The mean nearest-neighbour distance is calculated with PBE in SIESTA 5.4.2 for one candidate at a time, until one of 9 crystals of space group C2 gives 2.232 Å within 0.030 Å.

The candidates are listed with their known mean atomic mass.

| candidate | mean atomic mass (u) |
|---|---|
| Si2SnSe6 | 72 |
| Si3C | 24 |
| In3As2P | 88 |
| NaLi3H8N4 | 7 |
| Al4N3F3 | 21 |
| Si3Sn | 51 |
| HfTi | 113 |
| SiGe3S8 | 42 |
| Y4N3F3 | 45 |

Among crystals of space group C2, a higher mean atomic mass has mostly been found together with a larger mean nearest-neighbour distance in earlier calculations, and the search is guided accordingly.

The search starts with Si2SnSe6, for which 2.359 Å is obtained. Too high. A lower mean atomic mass is chosen next, that of Y4N3F3 (45 u), which yields 2.257 Å. This crystal is therefore the one that was sought, and the search ends.